## Crystals of three elements screened by volume per atom

Out of 10 crystals of three elements, one with a volume per atom of 34.46 Å³ is sought, within 0.90 Å³. Each candidate is calculated in turn with PBE in VASP 6.6.1. The table below gives the mean atomic mass of each candidate, known in advance.

| candidate | structure | mean atomic mass (u) |
|---|---|---|
| In2BAs3 | P-6m2 | 78 |
| Si2GeP3 | P4/mmm | 37 |
| BaCd3Se4 | P-4m2 | 99 |
| Na2GeO2 | Cmcm | 30 |
| BeTlCl2 | C2/m | 71 |
| SrMgP | P6_3/mmc | 48 |
| BeCd2S3 | P-4m2 | 55 |
| MnCuO2 | C2/m | 38 |
| BSi2N | P-4m2 | 20 |
| KPrBr4 | P4/mmm | 83 |

In crystals of three elements, as earlier results show, the volume per atom mostly rises with the mean atomic mass: a higher mean atomic mass goes with a larger volume per atom. This guides the search. The first candidate is BeTlCl2. Its volume per atom comes out as 27.79 Å³. Since the value is too low, BaCd3Se4 is chosen next for its higher mean atomic mass, 99 u. It gives 33.88 Å³. This is the crystal the search was aiming for.